Search over biaxial strain in the (110) plane for a target density of Hf3NbO8 (P-4m2)

The question addressed was at what biaxial strain in the (110) plane the density of Hf3NbO8 (P-4m2) would be 9.674 g/cm³, with a tolerance of 0.020 g/cm³. It was answered by a series of PBE calculations in VASP 6.6.1. Runs were possible only at the following settings: -1.6, -0.8, 0, +0.8 and +1.6 %.

The initial setting was 0 %, for which 9.426 g/cm³ was obtained. The current value was too low, and because stretching a crystal usually lowers its density, the search turned to the side this implied. At -1.6 % the result was 9.663 g/cm³. This met the target of 9.674 g/cm³ within the tolerance, and no further runs were made.